# Finding the strain along [0001] under uniaxial stress that gives Ga2O3 (R-3c) a chosen minimum direct gap

Our task is to find the strain along [0001] under uniaxial stress at which Ga2O3 (R-3c) has a minimum direct gap of 2.54 eV, within 0.02 eV. Calculations with PBE, run in VASP, will answer it. The choice is restricted to -1.2, 0, +1.2 and +2.4 %, since these are the only settings at which a run can be made.

Starting at +1.2 %, we find 2.49 eV.
We are below the target, and one run cannot show the way. A second run, at 0 %, gives 2.57 eV.
Here the search cannot succeed. The target of 2.54 eV falls between the results for the adjacent settings 0 % and +1.2 %, and neither is within the tolerance. The nearer result belongs to 0 % and is 2.57 eV. A straight-line estimate puts the target at about +0.4 %.